Tuning the minimum direct gap of GeTe (R3m) by pressure

For GeTe (R3m), we need the pressure at which its minimum direct gap comes to 0.401 eV within 0.020 eV. We find it with r2SCAN runs in GPAW. The available settings are 0, 1, 2, 3 and 4 GPa, and runs are limited to these.

First, at 2 GPa: 0.575 eV. The value is above the target. With only one point, the direction is unclear, so we try 1 GPa and get 0.688 eV. Drawing a straight line through the last two points puts the target near 3.5 GPa. We run the closest available setting, 4 GPa, and get 0.397 eV. This lies within the tolerance of the target, so the search ends after three runs.

All runs, in the sequence in which they were carried out, are collected here.

```json
[
  {"pressure (GPa)": 2, "minimum direct gap (eV)": 0.575},
  {"pressure (GPa)": 1, "minimum direct gap (eV)": 0.688},
  {"pressure (GPa)": 4, "minimum direct gap (eV)": 0.397}
]
```